### Biaxial strain in the (11-20) plane required for a chosen density in AlGa2As2P (P3m1)

At what biaxial strain in the (11-20) plane does the density of AlGa2As2P (P3m1) reach 4.53 g/cm³, within 0.01 g/cm³? We answer this with LDA calculations in CP2K 2026.2. Calculations can only be run at the following settings: -1.5, -0.75, 0, +0.75 and +1.5 %.

At 0 % the result is 4.48 g/cm³.

At this stage the value is too low. Given that stretching a crystal usually lowers its density, the next setting is -1.5 %, at 4.58 g/cm³.

The last two points, joined by a straight line, meet the target at about -0.75 %. We used -0.75 %, the nearest setting, which gives 4.53 g/cm³.

That is within the tolerance of the target, so the search stops here.